We search 11 crystals of space group Fm-3m for a volume per atom of 30.19 Å³, with a tolerance of 1.00 Å³. Candidates are calculated one by one using r2SCAN in VASP 6.6.1. For guidance we use the mean atomic mass, which is known for all candidates:

| candidate | mean atomic mass (u) |
|---|---|
| K3MoBr6 | 69.3 |
| Cs2InAgF6 | 60.2 |
| LaAl2FeO6 | 34.5 |
| Ba2GaOsO6 | 63.1 |
| LiTl2SbI6 | 129.9 |
| ZrHfZn2O6 | 49.6 |
| Cs3SbBr6 | 100.0 |
| HfTiCl6 | 54.9 |
| Cs2TaBr6 | 102.9 |
| LaI3 | 129.9 |
| K2SnI6 | 106.5 |

Within crystals of space group Fm-3m, earlier results show that the volume per atom is mostly larger when the mean atomic mass is higher. Candidates are chosen with this in mind. The search begins with Cs2TaBr6, which gives 35.46 Å³. The result exceeds the target. We pick a crystal with a lower mean atomic mass, K3MoBr6 at 69.3 u, and obtain 36.01 Å³. K3MoBr6 went the wrong way relative to the target. The mean atomic mass does not tell the whole story, so the search continues. Since the value is above the target, the next choice is HfTiCl6, whose mean atomic mass is lower at 54.9 u. The result is 29.98 Å³. This is the crystal the search was looking for.